Matching a prescribed mean nearest-neighbour distance within a set of crystals of space group P4/mmm that contain silver

I want to find, among 10 crystals of space group P4/mmm that contain silver, one with a mean nearest-neighbour distance of 2.8189 Å, within 0.0100 Å. I compute the candidates one after another with PET-MAD-S 1.6 in UPET. I use the known mean atomic mass of each candidate, given in this table:

| candidate | mean atomic mass (u) |
|---|---|
| InAg2Au | 131.9 |
| Cs2AgSbCl6 | 70.8 |
| La2MgTlAg4 | 117.2 |
| NaSc2AgTe4 | 91.4 |
| Cs2AgSbI6 | 125.7 |
| InAg6Sn | 110.1 |
| Cs2AgSbBr6 | 97.5 |
| BaAgO2 | 69.3 |
| TiAl2Ag | 52.4 |
| MgScAg2 | 71.3 |

Guide for the search: among crystals of space group P4/mmm that contain silver, earlier results show that a higher mean atomic mass mostly comes with a larger mean nearest-neighbour distance. For the first candidate, La2MgTlAg4, the result is 3.1119 Å. Too high. The next candidate has a lower mean atomic mass: NaSc2AgTe4 (91.4 u). The result is 2.9410 Å. I estimate with a straight line through the last two results that the target lies at a mean atomic mass of about 73.0 u. The nearest remaining candidate, MgScAg2 (71.3 u), gives 2.9279 Å. With the result above the target, I go to a lower mean atomic mass and calculate TiAl2Ag (52.4 u). It gives 2.8139 Å. With this crystal the target is met, and I end the search after four runs.